Let us find the biaxial strain in the (001) plane at which WO3 (P4/ncc) reaches a strain normal to the plane of 0.43 %, to within 0.06 %. We try settings one at a time, calculating each with SIESTA 5.4.2 at the PBEsol level. Keep in mind that results can be obtained for -2, -1, +1 and +2 % only, so those are the settings we can check.

At +2 %, the first calculation gives -0.32 %. The current value is too low, and a crystal that is stretched in a plane usually gets thinner across it. Both together point to -1 % as the next setting. Running it gives 0.47 %. That is close enough to the target of 0.43 %, and we can stop.